Setting the uniaxial stress of WSnO5 (Pmc2_1) through the strain along [001] under uniaxial stress

I looked for the strain along [001] under uniaxial stress at which the uniaxial stress of WSnO5 (Pmc2_1) reaches -0.7 GPa, within 0.1 GPa, by calculating it with PBEsol in the unnamed code. Only -2, -1, +1 and +2 % can be used as settings.

I started at +1 %, which gives 0.3 GPa.

I found the value to be too high. As more stretching needs more tensile stress, the next setting to try was -2 %, and it gave -0.7 GPa. This is within the tolerance of the target, so I stopped the search here.